### Screening crystals that contain phosphorus by band gap

Which of the 13 crystals that contain phosphorus has a band gap of 0.948 eV, within 0.050 eV, is found by calculating candidates in turn with WC in FLEUR. The geometries come from an earlier relaxation with PBEsol.

Known in advance for every candidate: the mean atomic mass.

| candidate | structure | mean atomic mass (u) |
|---|---|---|
| Al4Sb3P | Pmm2 | 63.0 |
| GaBP2 | P3m1 | 35.6 |
| AlGa2As2P | I-4m2 | 57.9 |
| Nb2AsP | Cm | 72.9 |
| LaP | rock salt | 84.9 |
| Li9PN2 | R-3m | 10.1 |
| AlInAsP | P3m1 | 61.9 |
| AlGaAuP3 | P3m1 | 64.4 |
| InBP2 | R-3m | 46.9 |
| RbCaInP2 | P-4m2 | 60.5 |
| Al3AsP2 | I-4m2 | 36.3 |
| CaAuP | half-Heusler | 89.3 |
| AlAgAs2P2 | C2 | 57.8 |

Among crystals that contain phosphorus, a higher mean atomic mass has mostly gone with a smaller band gap in earlier results. The search uses this as a guide.

The search begins with AlGaAuP3, which gives 0.000 eV. Too low, so a lower mean atomic mass is chosen: GaBP2, at 35.6 u. Result: 0.238 eV. To raise the result, Li9PN2 is taken next, with a lower mean atomic mass of 10.1 u. It gives 0.966 eV. With 0.966 eV, Li9PN2 fulfils the condition after three runs.